### A search among crystals of four elements for a chosen minimum direct gap

The task: among 11 crystals of four elements, find one with a minimum direct gap of 0.43 eV, within 0.04 eV. Each candidate is calculated in turn with rSCAN in GPAW 26.7.0. The geometry was not relaxed here. That step used r2SCAN+D3(BJ) beforehand.

For every candidate, the mean atomic mass is known in advance:

```
candidate          mean atomic mass (u)
Bi3SbTe4Se2 (Pm)                 141.70
Sc3SbTe4Se2 (Pm)                  92.50
GaInSeS (R3m)                     73.89
HfSnSe2S2 (P-3m1)                 86.54
In8Te3Se3S2 (Pm)                 100.15
Al8Te3Se3S2 (Pm)                  56.23
Ga7InSe7S (P3m1)                  74.23
Ga3SbTe4Se2 (Pm)                  99.93
Ga8Te3Se3S2 (Pm)                  77.60
SbAs3Te4Se2 (Pm)                 101.49
WMoTe2Se2 (P-6m2)                115.49
```

We can use a trend here. Earlier results for crystals of four elements show that the minimum direct gap is mostly smaller where the mean atomic mass is higher. This points to the next candidate. For GaInSeS, the first candidate, the calculation gives 1.28 eV. The value is above the target. Next is WMoTe2Se2, with a higher mean atomic mass of 115.49 u. It gives 0.37 eV. That is too low. So a crystal with a lower mean atomic mass comes next: SbAs3Te4Se2, whose mean atomic mass is 101.49 u. It gives 0.46 eV. It meets the tolerance. This crystal is the answer, found after three runs.